### Finding the share of As replaced by P at which LiZnAs (half-Heusler) reaches a given density

We want to find the share of As replaced by P that brings the density of LiZnAs (half-Heusler) to 3.77 g/cm³, with a tolerance of 0.05 g/cm³, using PET-OMAD-S calculations in UPET. In this exercise the calculations can be carried out only at the settings 0, 25, 50, 75 and 100 %, so the answer must be chosen from among these values.

We begin at 0 % and obtain 4.81 g/cm³. The value from the first run, made at an extreme setting, is too high. Because no setting lies further out on that side, the search must turn toward the others, and the next run, with 25 %, gives 4.57 g/cm³. We are closer but not yet there, so we continue in the same direction to 75 %, where we find 4.05 g/cm³. Since the last step helped but fell short, we go on to 100 %, which gives 3.76 g/cm³. That is close enough to 3.77 g/cm³ to meet the tolerance, and the search is therefore finished.